### A search over the biaxial strain in the (010) plane for a chosen volume per atom of GaCu4Ag2Sn (Amm2)

This search aims to find the biaxial strain in the (010) plane at which GaCu4Ag2Sn (Amm2) attains a volume per atom of 15.29 Å³, to within 0.01 Å³, using MACE-MPA-0 calculations in MACE 0.3.16. Only the settings -2, -1, 0, +1 and +2 % were available for the calculations, and any answer must be drawn from them.

The first run, at 0 %, gives 15.22 Å³. The value so far was too low. Because stretching a crystal usually gives it more volume, the next run used +2 %, which gave 15.29 Å³. The result falls within the tolerance, which ends the search after two runs.